The aim is to establish the thickness of a film with (11-20) faces for which the mean nearest-neighbour distance of Cd4Te2SeS (R3m) lies within 0.002 Å of 2.638 Å. To this end, runs at several settings were made with PET-OMat-S in UPET 0.3.1. Calculations can be performed only at the following settings: 4.4, 6.6, 8.8 and 11 Å.

The initial run is made at 8.8 Å. It gives 2.666 Å. As the result is too high and its dependence on the setting is not yet known, a second run is carried out at 11 Å. The value obtained is 2.675 Å.

Since the result departed further from the target, the setting is moved the other way, to 4.4 Å, which yields 2.638 Å. It agrees with the target of 2.638 Å within the tolerance, which concludes the search.